**Locating a desired minimum direct gap among crystals of space group R-3m**

We screened 11 crystals of space group R-3m for a minimum direct gap of 1.55 eV, within 0.10 eV, by calculating one candidate at a time with LDA in CP2K 2026.2. The crystal structures had been relaxed with PBEsol before these calculations. The following table contains the mean atomic mass of all candidates, which was known in advance.

| candidate | mean atomic mass (u) |
|---|---|
| NaGaO2 | 31.2 |
| Sc3In2N5 | 43.5 |
| K3Cu3As2 | 57.2 |
| NaCoO2 | 28.5 |
| Na4TiSiF12 | 22.0 |
| SiGe | 50.4 |
| ZnSiN2 | 30.4 |
| K3Cu3P2 | 46.2 |
| NaSbTe2 | 100.0 |
| Sc3InN4 | 38.2 |
| K3Cu3Sb2 | 68.9 |

The selection relied on a trend observed earlier for crystals of space group R-3m: where the mean atomic mass was higher, the minimum direct gap was mostly smaller.

1. For ZnSiN2, calculated first, the minimum direct gap came out as 2.71 eV.
2. To lower the result, we selected SiGe, whose mean atomic mass of 50.4 u was higher, and obtained 0.46 eV.
3. Drawing a straight line through the last two results gave an estimated mean atomic mass of about 40.7 u. The closest remaining candidate was Sc3InN4, with 38.2 u, which gave 1.55 eV.

The result met the target of 1.55 eV within the tolerance, and this crystal was taken as the one sought.